This section determines which thickness of a film with (110) faces brings the ionisation energy of Sr2SnO4 (Cmce) to 6.508 eV within 0.050 eV, using HISS in the unnamed code. The crystal structures used in these calculations had previously been relaxed with HSE06. Calculations are available only at 5.2, 7.8, 10.4 and 13 Å.

The initial run is made at 10.4 Å and gives 6.650 eV.

This is too high, and a single run does not show which direction lowers it, so a second run is made at 7.8 Å. It gives 6.524 eV.

This meets the target 6.508 eV within the tolerance, and no further run is needed.